## Search among crystals of space group P3m1 that contain phosphorus for a set Fermi velocity

Task: find which of 11 crystals of space group P3m1 that contain phosphorus has a Fermi velocity of 5.3 ×10⁵ m/s, within 0.1 ×10⁵ m/s. The Fermi velocity is calculated for one candidate at a time, with PBEsol in Quantum ESPRESSO.

Earlier calculations give the mean nearest-neighbour distance of each candidate:

```
candidate,mean nearest-neighbour distance (Å)
RuPbAsP,2.4171
Ni2PI,2.2318
Ni2PCl,2.1467
MnCrAsP,2.3727
RhPbAsP,2.4141
OsPbAsP,2.4210
TaNbP2,2.3992
MgGeP2,2.3393
ZnPbPN,2.1622
CrCoAsP,2.2861
ScBP2,2.1115
```

For crystals of space group P3m1 that contain phosphorus, earlier results show a trend: those with a larger mean nearest-neighbour distance mostly have a higher Fermi velocity. The search uses this. We start with MgGeP2. Result: 2.7 ×10⁵ m/s. Too low. We choose RuPbAsP, with a larger mean nearest-neighbour distance of 2.4171 Å. It gives 5.3 ×10⁵ m/s. This is the crystal that was looked for. The search ends after two runs.